Target for this search: a shear modulus of 70.3 GPa, within 2.0 GPa, among 9 crystals of space group Pm. The candidates are calculated one by one with SevenNet-l3i5 in SevenNet. For each candidate, the mean nearest-neighbour distance is available from earlier work and is summarised here.

| candidate | mean nearest-neighbour distance (Å) |
|---|---|
| Co2Ru2Si3Ge | 2.355 |
| PtIr3SiGe3 | 2.480 |
| TiCo3Ru3Mo | 2.549 |
| Zn2Cd2Se3S | 2.485 |
| VNi2Pd3Si2Ge | 2.413 |
| Ru4Si3Ge | 2.447 |
| Ga4In2SbAs4P | 2.499 |
| NiPd2RuSi4 | 2.391 |
| ZnCd5Se5S | 2.598 |

In earlier work on crystals of space group Pm, crystals with a larger mean nearest-neighbour distance have mostly shown a lower shear modulus. The next candidate is chosen with this in mind. Starting with VNi2Pd3Si2Ge, the result was 43.5 GPa. The value lies below the target. The next calculation was for Co2Ru2Si3Ge, which has a smaller mean nearest-neighbour distance (2.355 Å), and the result was 68.4 GPa. The result matches the target of 70.3 GPa, so this is the crystal that was looked for. The search took two runs.